Target: band gap of 1.924 eV, within 0.050 eV, among 10 crystals that contain selenium. Method r2SCAN, program GPAW, one candidate per run.

The formation energy of each candidate, taken from earlier calculations, is listed below.

```
candidate	structure	formation energy (eV/atom)
Bi4Se4I3Br	Pm	-0.60
Ge2PbTe2Se	Cm	-0.23
InTlSe2	R3m	-0.64
Cd4TeSeS2	Cm	-0.71
Hg3Pb3Se4S2	P4mm	-0.38
Cd4SeS3	Amm2	-0.80
MgZnSe2	Cm	-1.15
Li3AgSe2	R-3m	-0.85
Pb3Se2S	Immm	-0.67
Cd10Te3Se5S2	Pm	-0.69
```

Earlier results for crystals that contain selenium show that those with a higher formation energy mostly have a smaller band gap. This trend, which holds for crystals that contain selenium, was used to guide the choice. The first candidate is Pb3Se2S. Its band gap comes out as 0.601 eV. Since the result is too low, MgZnSe2 follows, its formation energy being lower at -1.15 eV/atom. It gives 2.616 eV. The value exceeds the target. A higher formation energy is chosen, that of Li3AgSe2 (-0.85 eV/atom), giving 1.934 eV. This matches the target within the tolerance, and the search ends with this crystal.